### Screening crystals of three elements by mean nearest-neighbour distance

This section searches 13 crystals of three elements for a mean nearest-neighbour distance of 2.9864 Å within 0.0300 Å. Each candidate is calculated in turn with PBEsol in Quantum ESPRESSO.

Each candidate comes with a known mean atomic mass, collected in the table below.

```
candidate  structure  mean atomic mass (u)
TiInAu2      Heusler                 139.2
CdSiAs2          R3m                  72.6
Ga2InAs3      Cmc2_1                  79.8
Li2BrCl       P4/mmm                  32.3
HfCrC2        P4/mmm                  63.6
CaPbF4        P4/mmm                  53.9
V6CoNi          Pm-3                  52.9
La4Bi3Sb       Pm-3m                 163.0
VMo4Si10      I4/mmm                  47.7
Pb5As3H     P6_3/mcm                 140.2
SrCa3O4         C2/m                  34.0
Pb2SeS          C2/m                 131.4
TiMoN           Imma                  52.6
```

Earlier results establish a rule that holds for crystals of three elements: the mean atomic mass and the mean nearest-neighbour distance mostly rise together. This rule steers the search.

For the first candidate, V6CoNi, the calculation yields 2.3582 Å. The result is too low. A higher mean atomic mass points to Pb2SeS, with 131.4 u, and the calculation gives 2.9784 Å. With this value within the tolerance, the search has found its crystal after two runs.